## Tuning Ta2Nb5VN8 (P3m1) to a chosen volume per atom by varying the pressure

We want to find the pressure that brings the volume per atom of Ta2Nb5VN8 (P3m1) to 12.322 Å³, give or take 0.030 Å³, using r2SCAN in the unnamed plane-wave code. Runs can be done at 0, 3, 6, 9 and 12 GPa, but not at any setting in between or beyond.

We start at 0 GPa and get 12.754 Å³.

The current result is too high. Given that pressure lowers the volume per atom, the setting 3 GPa is the sensible next step, and it yields 12.597 Å³.

From a straight line through the two latest results, the target should be reached at about 8.3 GPa. Running at 9 GPa, the nearest option, gives 12.307 Å³.

That is close enough to the target of 12.322 Å³, so the search ends after three runs.

All runs from this study are collected in the following table, from first to last.

```
pressure (GPa)  volume per atom (Å³)
0                             12.754
3                             12.597
9                             12.307
```